The aim here is to find the strain along [010] under uniaxial stress at which BN (Fmm2) attains a band gap of 3.86 eV, to within 0.01 eV. The band gap is computed with r2SCAN+rVV10 in VASP. It should be kept in mind that the calculations were restricted to -3, -2, -1 and 0 %.

We begin at -1 %, where the calculation yields 3.80 eV. As the result is too low and the direction of change is not yet known, a second calculation at -2 % follows, giving 3.73 eV. A linear estimate from the last two results places the target near -0.1 %. We therefore run at 0 %, the closest available setting, and obtain 3.86 eV. The value falls within the tolerance, and the search stops here, having used three runs.